Calculations with r2SCAN in VASP were used to establish the share of Hg replaced by Mg at which HgTe (zinc blende) attained a volume per atom of 34.1 Å³, with a tolerance of 0.1 Å³. The grid of settings comprised 0, 25, 50, 75 and 100 % only.

The initial setting was 25 %, giving 35.1 Å³. A second run was needed to determine the direction, because the value was too high. At 0 % it gave 35.6 Å³. A linear estimate from the last two runs placed the target near 75 %, so the next run was made at 75 %, the closest available setting. It gave 34.1 Å³. With this result inside the tolerance, the search ended.